# The shear strain between [010] and [100] needed for a chosen mean nearest-neighbour distance in Ta3NbN4 (C2)

The question is at which shear strain between [010] and [100] the mean nearest-neighbour distance of Ta3NbN4 (C2) reaches 2.2111 Å, within 0.0010 Å. We answer it with r2SCAN calculations in VASP 6.6.1. The settings we can actually compute are 0, +1.12, +2.25 and +3.38 %, and no others.

The first calculation is at 0 %, and it gives 2.2156 Å. The first run used an end of the available range and gave a value above the target. Only settings on one side remain, so +2.25 % is run next. It gives 2.2032 Å. Fit a straight line to the last two results and the target lands at roughly +0.8 %. At +1.12 %, the nearest setting, we get 2.2108 Å. This is close enough to 2.2111 Å, within the tolerance. The search ends after three runs.